For HgPbSeS (Pmm2), we look for the pressure that brings the Fermi velocity to 6.39 ×10⁵ m/s, allowing a tolerance of 0.08 ×10⁵ m/s. Each run is a calculation with PBEsol in Quantum ESPRESSO 7.5. We should keep in mind that runs can only be made at the following settings: 0, 1.5, 3, 4.5 and 6 GPa.

We begin at 6 GPa and obtain 8.07 ×10⁵ m/s.
With the first run at one end of the range and its value too high, there is only one direction left to search. 4.5 GPa comes next and yields 7.89 ×10⁵ m/s.
We are closer, though not yet there. Continuing to 3 GPa, we find 7.69 ×10⁵ m/s.
The last step went the right way but not far enough, so we go on to 0 GPa. This gives 6.43 ×10⁵ m/s.
With this the target of 6.39 ×10⁵ m/s is reached within the tolerance, and the search ends after four runs.